Which of 10 crystals of four elements reaches an elastic constant C33 of 105.9 GPa? A deviation of up to 10.0 GPa is accepted. The candidates are calculated one after the other, using PET-MAD-S 1.6 in UPET 0.3.1. Earlier calculations give the mean nearest-neighbour distance for every candidate. The table lists them.

| candidate | structure | mean nearest-neighbour distance (Å) |
|---|---|---|
| Cs2CuBiF6 | P4/mmm | 2.3876 |
| SiGe4SnN8 | R3m | 1.8982 |
| YSc2In3N6 | P3m1 | 2.3051 |
| Ba3TiSn2O9 | P-3m1 | 2.1891 |
| NaCaLaCl6 | P312 | 2.7744 |
| In4Sb2PN | R3m | 2.5103 |
| Li2MoGeSe6 | R-3 | 2.5272 |
| Ga2In4Sb3P3 | P3m1 | 2.5768 |
| Ti12GaIn2Sn | P-6m2 | 2.8841 |
| Cd4Hg2Te3Se3 | P3m1 | 2.7191 |

For crystals of four elements, earlier results link the mean nearest-neighbour distance to the elastic constant C33. A larger mean nearest-neighbour distance mostly means a lower elastic constant C33. Candidates are chosen accordingly. The first candidate is YSc2In3N6. Its elastic constant C33 comes out as 358.1 GPa. Since the value is too high, NaCaLaCl6 follows. Its mean nearest-neighbour distance of 2.7744 Å is larger. The calculation gives 33.2 GPa. Linear estimate: mean nearest-neighbour distance of about 2.6694 Å. Nearest remaining candidate: Cd4Hg2Te3Se3, at 2.7191 Å. Result: 72.2 GPa. The result falls short. The search moves to a smaller mean nearest-neighbour distance. The candidate is Ga2In4Sb3P3, at 2.5768 Å. The result is 110.6 GPa. The condition is fulfilled by this crystal. No further candidates are examined.